For Sc2AlIn3N6 (Amm2), the strain along [010] under uniaxial stress is sought at which its uniaxial stress comes to 3.821 GPa, within 0.700 GPa, by means of PET-MAD-S 1.6 calculations performed with UPET 0.3.1. Calculations are available only at -3, -1.5, +1.5 and +3 %, so the answer can be given only in terms of these settings.

A first calculation at −3 % gives a value of −8.526 GPa. The present value is too low. Given that more stretching needs more tensile stress, the appropriate step is towards −1.5 %, and the run at that setting returned −3.873 GPa. A linear estimate from the two latest runs gives about +1.0 % for the target, and the nearest available setting, +1.5 %, produces 3.427 GPa. This falls within the tolerance around the target of 3.821 GPa, so the search closes after three runs.